Calculations with PBEsol in Quantum ESPRESSO 7.5 were used to locate the share of Sb replaced by Bi at which the volume per atom of Mg3Sb2 (P-3m1) came to 27.1 Å³, within 0.1 Å³. Only the settings 0, 25, 50, 75 and 100 % were available for the calculations.

The first run, at 0 %, gave 25.7 Å³. An extreme setting was used first, and its result was too low. This left settings on one side only. Of these, 50 % was calculated next, with a result of 26.6 Å³. Drawing a straight line through the last two points gave an estimate of about 78 %. The nearest available setting was 75 %, which gave 27.1 Å³. The target of 27.1 Å³ was thus met within the tolerance, and no further runs were made.